This section shows how the pressure needed for a minimum direct gap of 0.297 eV in Cu2HgSiSe4 (I-4) can be found by calculation. We accept a deviation of 0.010 eV and use PBE+D3 in SIESTA. In the present case, a calculation can be run at 0, 1, 2 and 4 GPa only.

A first calculation is made at 0 GPa. The result is 0.191 eV.

With the first run at an end of the range and its result too low, the remaining candidates lie on one side. 2 GPa is run next and gives 0.293 eV. With this result the target is met within the tolerance. In total the search required two runs.